La2LuAl3O9 (Cmmm): pressure required for a given lattice parameter b

Task: find the pressure at which the lattice parameter b of La2LuAl3O9 (Cmmm) reaches 15.71 Å, within 0.01 Å. Calculations use PET-OMat-S+D3(BJ) in UPET 0.3.1. Only 0, 1.5, 3 and 6 GPa are available as settings for the runs.

A first run at 0 GPa gives a value of 15.86 Å.

Status: the value is too high. It is known that pressure usually shortens the lattice parameters. Setting 1.5 GPa lies on the side this indicates, and its result is 15.82 Å.

Fitting a straight line to the last two results puts the target near 5.6 GPa. A run at 6 GPa, the nearest available setting, yields 15.71 Å.

The search ends here, since the result is close enough to the target. Total: three runs.